## Debye temperature screening of crystals that contain oxygen against a target value

This section searches 17 crystals that contain oxygen for one with a Debye temperature of 441.33 K within 20.00 K. Each candidate's Debye temperature is calculated in turn with MACE-MPA-0+D3(BJ), using MACE. The candidates and their volume per atom, as obtained in earlier calculations, are tabulated below.

```
candidate   structure  volume per atom (Å³)
Si2CO6             C2                10.456
SiGe2SnO8          Pm                 9.811
Sc2AlInO6          R3                11.132
MgZnGe2O6          R3                 9.987
TeSeO6         P2_1/c                11.154
MgAgPO4          Cmcm                11.340
Mg4ZnO5          C2/m                 9.441
Cd3S3O10         P2_1                13.654
Ba2InSbO6      P4/mmm                14.717
LiTaNbAgO6         R3                11.697
Mg4SiGeO8       F-43m                 9.908
SrTi2PbO6       Fm-3m                12.184
Ba2Cu2O3         C2/m                21.160
AlGaBi2O6         R-3                11.490
NaLiTa2O6       Fm-3m                12.368
Sc4ZrHfO10       Amm2                13.630
Cs2TaNbO6      P4/mmm                14.211
```

Previous results show a tendency, within crystals that contain oxygen, for a larger volume per atom to go with a lower Debye temperature. This informs the order in which candidates are examined. Starting with SrTi2PbO6 gives a Debye temperature of 566.24 K. This is too high, so a crystal with a larger volume per atom comes next: Cs2TaNbO6, whose volume per atom is 14.211 Å³. It gives 522.79 K. The result lies above the target. The next choice, Ba2InSbO6, has a larger volume per atom of 14.717 Å³ and gives 450.39 K. That matches the target of 441.33 K to within tolerance, so this crystal is the one sought, found after three runs.